At which share of P replaced by Sb would the heat capacity at 300 K of InP (zinc blende) come to 23.92 J/(K·mol of atoms), within 0.08 J/(K·mol of atoms)? We answered this with PET-OMAD-S runs in UPET. Only the settings 0, 25, 50, 75 and 100 % were accessible to the calculations.

At 25 %, the first result was 23.22 J/(K·mol of atoms). The result fell short of the target. To find the direction, a second run followed at 75 %, which gave 23.95 J/(K·mol of atoms). The value was within the tolerance, which ended the search.